# Tuning Rh (hcp) to a chosen lattice parameter c by varying the pressure

Our aim is a lattice parameter c of 4.504 Å for Rh (hcp), within 0.002 Å. The setting to vary is the pressure, and each run is a GFN1-xTB calculation in tblite. Runs can be done at 0, 1.5, 3, 4.5 and 6 GPa, but not at any setting in between or beyond.

The first run, at 6 GPa, gives 4.469 Å. So far the value is too low. Since pressure usually shortens the lattice parameters, the next setting to try is 3 GPa, which gives 4.492 Å. From a straight line through the two latest results, the target should be reached at about 1.4 GPa. Running at 1.5 GPa, the nearest option, gives 4.503 Å. That falls close enough to 4.504 Å, and the search is done.